Biaxial strain in the (100) plane required for a given band gap of V2O5 (Pmmn)

Calculations with PBE in SIESTA are used to find the biaxial strain in the (100) plane that gives V2O5 (Pmmn) a band gap of 1.95 eV, with a tolerance of 0.01 eV. Runs are available at -1.5, 0, +1.5 and +3 % and at no intermediate or further settings.

A first run at 0 % results in 1.86 eV. The first value is under the target. To find which way to go, -1.5 % is tried next, which gives 1.77 eV. From the last two runs, a linear estimate gives roughly +1.5 %. The next run is therefore at +1.5 %, the nearest possible setting, and gives 1.95 eV. This is within the tolerance, so the search ends after three runs.

The following table gives every run described above, in the order performed.

| strain (%) | band gap (eV) |
|---|---|
| 0 | 1.86 |
| -1.5 | 1.77 |
| 1.5 | 1.95 |